Goal: find the pressure at which the volume per atom of Sn2SeS3 (Cm) reaches 21.52 Å³, within 0.10 Å³. Calculated with PBE+D3(BJ) in GPAW. Settings are limited to 0, 1.5, 3 and 6 GPa. Other values cannot be run.

Initial setting 0 GPa. Got 23.27 Å³. 3 GPa is next, because pressure lowers the volume per atom and the value so far is too high. It gives 21.58 Å³. That is within the tolerance. We stop here.